A target c-axis thermal expansion coefficient at 300 K among crystals that contain arsenic

The question is which of 9 crystals that contain arsenic has a c-axis thermal expansion coefficient at 300 K of 57.51 ×10⁻⁶/K, within 0.90 ×10⁻⁶/K. I calculated the c-axis thermal expansion coefficient at 300 K with PET-OMAD-S in UPET 0.3.1, one candidate at a time. Earlier calculations give the following bulk modulus for the candidates:

\begin{tabular}{lrr}
\hline
candidate & structure & bulk modulus (GPa) \\
\hline
AlIn2As3 & P3m1 & 56.95 \\
AlBAsN & R3m & 146.85 \\
NiAs & NiAs type & 143.01 \\
LiBeAs & P4/nmm & 53.72 \\
BaAuAs & P6\_3/mmc & 56.73 \\
K4CdAsP & R3m & 15.87 \\
AlInSbAs & P3m1 & 51.64 \\
B3SbAs2 & I-4m2 & 120.28 \\
Li3As & P6\_3/mmc & 34.46 \\
\hline
\end{tabular}

The earlier results for crystals that contain arsenic point to a trend: a higher bulk modulus mostly goes along with a smaller c-axis thermal expansion coefficient at 300 K. That's what guides the choice here.

First up: Li3As, with a c-axis thermal expansion coefficient at 300 K of 26.42 ×10⁻⁶/K.

That's too low, so next is a crystal with a lower bulk modulus: K4CdAsP, at 15.87 GPa. It gives 57.17 ×10⁻⁶/K.

K4CdAsP comes out at 57.17 ×10⁻⁶/K, which is close enough to 57.51 ×10⁻⁶/K. The search took two runs.